Here the task is to find, among 14 crystals of space group Imm2 that contain sulfur, a crystal with a band gap of 0.56 eV, within 0.06 eV. The band gap is calculated in GPAW with PBEsol, candidate by candidate. The crystal structures had been relaxed beforehand with PBE.

The mean atomic mass of each candidate is already known and is listed below.

```
candidate   mean atomic mass (u)
Mg3Se2S                    43.82
InSbTeS2                   85.66
HfReTe2S2                 114.00
Na2Bi2SeS3                 79.89
Sn2TeS3                    76.87
Zn3Se2S                    64.36
SnBi2Se2S                 121.11
Cd2PbSe2S                 103.67
Cd3TeSeS                   95.98
ScSbTeS2                   71.69
ZnCd2TeS2                  80.32
Mg4Te2SeS                  57.93
Pb3SeS2                   127.45
GeBi2Te2S2                115.70
```

Since earlier results for crystals of space group Imm2 that contain sulfur mostly pair a higher mean atomic mass with a smaller band gap, the candidates are chosen accordingly.

The search starts with Sn2TeS3, which gives 0.00 eV. This is too low, so a crystal with a lower mean atomic mass comes next: Mg4Te2SeS, with a mean atomic mass of 57.93 u. It gives 0.93 eV. By a linear estimate, a mean atomic mass of about 65.47 u should meet the target. Among the remaining crystals, Zn3Se2S lies nearest with 64.36 u. Its result is 1.23 eV. The value for Zn3Se2S departs from the target, which the rule of thumb did not predict. The mean atomic mass is thus not all that counts, and the search proceeds. To bring the value down, a crystal with a higher mean atomic mass is needed. ScSbTeS2, with 71.69 u, gives 0.54 eV. The value matches 0.56 eV within the tolerance, so this is the crystal sought.